We are looking for a crystal with a mean nearest-neighbour distance of 2.565 Å, give or take 0.020 Å, among 12 crystals of space group C2/m that contain selenium. Each candidate is calculated in turn with SevenNet-0, using SevenNet.

The mean atomic mass is available for all the candidates, as follows.

```
candidate     mean atomic mass (u)
AlInSe3                       75.7
MgTi2Se2S2                    48.9
LiCuAgSe2                     67.3
Pb4Te2SeS                    149.4
Ge3Sb2Te3Se3                  98.3
Ge6SeS5                       56.3
CaH2Se3CCl                    40.8
CsRbSc2Se4                    78.0
Cd2Pb3Te2Se3                 133.9
CdPb5Se6                     135.2
KNa3Se2                       44.3
TaNbAl2Se8                    80.0
```

As a guide: in earlier results for crystals of space group C2/m that contain selenium, a higher mean atomic mass usually came with a larger mean nearest-neighbour distance.

We begin with CsRbSc2Se4. Its mean nearest-neighbour distance is calculated as 2.942 Å.

Too high. Moving to a lower mean atomic mass, we try CaH2Se3CCl (40.8 u), which gives 1.822 Å.

On a straight line through the last two results, the target would lie at a mean atomic mass of roughly 65.5 u. Among the remaining candidates LiCuAgSe2 comes closest, with 67.3 u. It gives 2.571 Å.

This crystal meets the target of 2.565 Å, so no further candidates need checking.